# Which of the crystals that contain molybdenum has the wanted formation energy

Question: which of 10 crystals that contain molybdenum has a formation energy of -2.502 eV/atom, within 0.100 eV/atom? We calculate the formation energy with PBEsol in Quantum ESPRESSO, one candidate at a time.

For each candidate we already have the mean atomic mass:

```
candidate           mean atomic mass (u)
HfTi2MoSi4 (Pmm2)                   60.3
Mo3B2C (Amm2)                       53.6
Ta3CrMo2N6 (P3m1)                   72.6
Ni3PtMo4 (P4/mmm)                   94.4
W3Mo5N8 (P-3m1)                     71.5
BaMoP2O8 (C2/m)                     35.3
WMo2 (Fmmm)                        125.2
W3Mo2 (C2/m)                       148.7
PtMo3 (Cu3Au type)                 120.7
Zr2HfMoO8 (Pmm2)                    48.7
```

Earlier results on crystals that contain molybdenum link the two properties. Where the mean atomic mass is higher, the formation energy is mostly higher as well, and this guides which candidate to try.

We start with W3Mo2, which gives -0.006 eV/atom.

Since that is too high, we pick a crystal with a lower mean atomic mass, namely HfTi2MoSi4 at 60.3 u. It gives -0.463 eV/atom.

Above target. Next is BaMoP2O8, with a lower mean atomic mass of 35.3 u. Result: -2.443 eV/atom.

That fits, so the search stops with this crystal after three runs.